### Basal-plane phonon-limited resistivity at 300 K of Ta2C (CdI2 type) as a function of pressure

The aim is to find the pressure at which Ta2C (CdI2 type) has a basal-plane phonon-limited resistivity at 300 K of 15.31 μΩ cm within 0.09 μΩ cm, using PBEsol calculations in the unnamed plane-wave code. Runs are available only at 0, 3, 6 and 9 GPa.

The first run, at 6 GPa, gives 14.77 μΩ cm.
Since the result lies below the target and the direction of change is not yet known, a second run follows at 3 GPa: 15.31 μΩ cm.
The result matches the target of 15.31 μΩ cm within the tolerance, so the search stops after two runs.